Worked problem: a target density among crystals of space group Pm

Using PBE in VASP, candidates among 13 crystals of space group Pm are calculated one by one until one has a density within 0.20 g/cm³ of 9.02 g/cm³. The mean atomic mass of each candidate is already known:

```
candidate      mean atomic mass (u)
Re3MoSb2S4                   102.63
Zr2TiMoSi4                    54.83
ZrMoS5                        49.64
RbLaAl2As2                    71.36
Mg2Zn2TeSeS2                  56.26
ScGa2BP4                      39.89
Hg4TeSe2S                    140.00
MgCuO2                        29.96
Fe3Co3AsP2                    53.47
In8As3N5                      75.84
Al4Ga2Sb3As2P                 66.12
CoNiPd2Si2Sn2                 78.01
Ni3RuSiGe3                    65.39
```

Among crystals of space group Pm, a higher mean atomic mass has mostly gone with a higher density in earlier results, so the search uses this as a guide.

The first candidate is Zr2TiMoSi4, with a density of 5.63 g/cm³. Since the value is too low, the search moves to a higher mean atomic mass. The choice is Re3MoSb2S4 (102.63 u), which gives 9.03 g/cm³. Match found. The search is complete after two runs.